The task is to find the pressure at which KCl (rock salt) has an entropy at 298 K of 35.10 J/(K·mol of atoms). A deviation of 0.50 J/(K·mol of atoms) is allowed. Each run is a calculation with PET-OMAD-S, done in UPET. The allowed settings are 0, 2, 4 and 8 GPa. We cannot run a calculation at any other setting.

At 0 GPa, the first calculation gives 42.14 J/(K·mol of atoms). Since the first run sits at the end of the range and gives a value that is too high, only one direction is open. We try 2 GPa. This gives 38.82 J/(K·mol of atoms). A straight line through the last two runs reaches the target at about 4.2 GPa. The nearest setting available is 4 GPa. It gives 36.68 J/(K·mol of atoms). The value moved toward the target but did not reach it. So we continue to 8 GPa. It gives 34.13 J/(K·mol of atoms). The search ends without a match. The results for 4 GPa and 8 GPa lie on either side of 35.10 J/(K·mol of atoms). Both miss the tolerance. We report 8 GPa, which comes closest with 34.13 J/(K·mol of atoms). Drawing a straight line between the two results gives about 6.5 GPa for the target.

Here are the runs from this exercise, listed in the order they were made.

```json
[
  {"pressure (GPa)": 0, "entropy at 298 K (J/(K·mol of atoms))": 42.14},
  {"pressure (GPa)": 2, "entropy at 298 K (J/(K·mol of atoms))": 38.82},
  {"pressure (GPa)": 4, "entropy at 298 K (J/(K·mol of atoms))": 36.68},
  {"pressure (GPa)": 8, "entropy at 298 K (J/(K·mol of atoms))": 34.13}
]
```